Choice of biaxial strain in the (010) plane for a target volume per atom in Ti2SiGe (Pmma)

We look for the biaxial strain in the (010) plane at which Ti2SiGe (Pmma) has a volume per atom of 17.27 Å³, within 0.01 Å³. The runs use PBEsol in CP2K 2026.2. Only the following settings are available for calculation: -1, 0, +1 and +2 %.

The first run, at 0 %, gives 17.14 Å³. With the value too low, the next setting is chosen on the side indicated by physics: stretching a crystal usually gives it more volume. This gives +1 %, with the result 17.17 Å³. Since the last step fell short, +2 % is tried next. The result is 17.27 Å³. The result lies within the tolerance, and the search stops here, after three runs.